Choosing the biaxial strain in the (0001) plane that gives LiRuF6 (R-3) a wanted density

At which biaxial strain in the (0001) plane does the density of LiRuF6 (R-3) come to 3.273 g/cm³, within 0.010 g/cm³? This is answered with calculations in VASP 6.6.1, using PBE. Runs can be carried out at -2.4, -1.2, 0, +1.2 and +2.4 % and at no other settings.

At 0 %, the first run gives 3.330 g/cm³. At this point the value is too high. The relevant fact is that stretching a crystal usually lowers its density. This points to +1.2 % as the next setting. The run gives 3.269 g/cm³. The result lies within the tolerance. The search took two runs in total.